### Screening films that contain scandium by ionisation energy

The aim is to find, among 11 films that contain scandium, a crystal whose ionisation energy is 3.79 eV within 0.10 eV. We calculate one candidate after another, using PBE in CP2K.

From earlier calculations, the band gap of each candidate is already known, and the table below lists these values.

| candidate | crystal structure | film | band gap (eV) |
|---|---|---|---|
| YScAlN3(001) | – | 13 Å, Y at the surface | 0.27 |
| YScInN3(010) | Imm2 | 4.7 Å | 1.40 |
| ScTlS2(11-20) | P6_3/mmc | 5.7 Å | 1.43 |
| Sc4InN5(100) | I4/m | 14.4 Å | 1.13 |
| Sc2Al5N7(110) | – | 11 Å, Sc at the surface | 1.67 |
| YScN2(110) | P4/mmm | 7.1 Å | 0.17 |
| YSc4N5(100) | C2/m | 14.1 Å | 0.30 |
| ScNbO4(001) | I4_1/a | 5.3 Å | 3.70 |
| ScAlO3(11-20) | R3c | 10.2 Å | 3.85 |
| YSc2Al2N5(100) | C2/m | 18.4 Å | 0.58 |
| Sc2SeC(11-20) | P3m1 | 7.6 Å | 1.24 |

Within films that contain scandium, earlier results show the band gaps and ionisation energies mostly rising together, with a larger band gap usually meaning a higher ionisation energy. This is what guides our choice.

For the first candidate, Sc4InN5(100), the calculation gives 3.90 eV. To bring the result down, we choose YSc2Al2N5(100), whose band gap is smaller at 0.58 eV. The calculation gives 5.32 eV. The result for YSc2Al2N5(100) moved away from the target, against the rule of thumb, so the band gap is not all that counts. We carry on with the search. To bring the result down, we choose YScN2(110), whose band gap is smaller at 0.17 eV. The calculation gives 3.13 eV. A linear estimate from the last two results places the target near a band gap of 0.29 eV. The closest remaining candidate is YSc4N5(100), at 0.30 eV, which gives 3.86 eV. Its value matches the target of 3.79 eV within the tolerance, so this is the crystal the search was meant to find.